The biaxial strain in the (0001) plane that gives MgZn5Te2S4 (P3m1) a chosen density

At which biaxial strain in the (0001) plane does the density of MgZn5Te2S4 (P3m1) reach 4.41 g/cm³? A deviation of 0.01 g/cm³ is allowed. The runs use PET-OMAD-S in UPET 0.3.1. The settings at which a calculation may be performed are restricted to 0, +1.5, +3 and +4.5 %.

The first result is 4.23 g/cm³. It comes from the run at +4.5 %. So far the result was too low. It is known that stretching a crystal usually lowers its density. That pointed to +3 % as the next setting. The run gave 4.32 g/cm³. A straight line through the last two runs reaches the target at about +1.5 %. The nearest available setting is +1.5 %. It gives 4.41 g/cm³. This result is within the tolerance. In total the search used three runs.